Choice of share of As replaced by P for a target transverse speed of sound in AlAs (zinc blende)

The task in this entry is to find the share of As replaced by P at which the transverse speed of sound of AlAs (zinc blende) comes to 3.55 km/s, with a tolerance of 0.06 km/s. I use PBE in GPAW. Only the settings 0, 25, 50, 75 and 100 % are open to calculation.

The run at 100 % comes first and gives 4.51 km/s. The first run used a setting at one end of the available range, and its result was too high. Only the settings on one side of it are left, so I run 50 % next. It gives 3.80 km/s. A straight line through the last two runs reaches the target at about 32 %. The nearest setting available is 25 %, which gives 3.54 km/s. This is within the tolerance, so I stop here.